The aim is to find, among 13 crystals of space group Fd-3m, a crystal with an elastic constant C44 of 24 GPa, allowing 3 GPa. Calculations with MACE-MPA-0 in MACE 0.3.16 are done for one candidate after another.

For each candidate, the table below lists the formation energy obtained in earlier calculations.

```
candidate  formation energy (eV/atom)
Lu2Ge2O7                        -2.82
Sn2Sb2O7                        -1.53
Si2Bi2O7                        -2.02
Co3Te4                          -0.16
NaTe2O6                         -1.25
KRu2S6                          -0.19
NaTa2O6                         -2.59
Ta2Zn2O7                        -2.33
Zr3N4                           -1.49
AuO2                             0.09
Ta2Ge2O7                        -2.28
Sc2Ti2O7                        -3.34
Lu2Zr2O7                        -3.57
```

Among crystals of space group Fd-3m, a higher formation energy has mostly gone together with a lower elastic constant C44 in earlier results, and the search makes use of this. For KRu2S6, the first candidate, the calculated elastic constant C44 is 4 GPa. This is too low, so a crystal with a lower formation energy is chosen next: Zr3N4, with a formation energy of -1.49 eV/atom. It gives 80 GPa. Since the value is too high, we move to a crystal with a higher formation energy, namely NaTe2O6 at -1.25 eV/atom. Its result is 56 GPa. The search can be summarised briefly. Its guiding rule and the values found so far indicate a formation energy between -1.25 eV/atom and -0.19 eV/atom for the wanted crystal. No candidate left to try has a value in that window, and so the search concludes without a result. Across the three runs, the value nearest the mark was 4 GPa, obtained for KRu2S6.